## Finding the biaxial strain in the (110) plane that gives Cu2HgGeS4 (I-42m) a target in-plane stress

The task is to find the biaxial strain in the (110) plane at which Cu2HgGeS4 (I-42m) has an in-plane stress of 0.629 GPa, to within 0.100 GPa. The in-plane stress is calculated with PBEsol in the unnamed code. Keep in mind that the crystal can be computed at -1, -0.5, +0.5 and +1 % only.

A first run is made at −1 %, and it gives −1.394 GPa. It is known that more stretching needs more tensile stress. Since the value so far is too low, this points the search toward −0.5 %, and that setting gives −0.692 GPa. The linear estimate from the last two runs is about +0.44 %. The closest setting we can use is +0.5 %, and there the result is 0.680 GPa. Since this value lies within the tolerance, no further run is needed.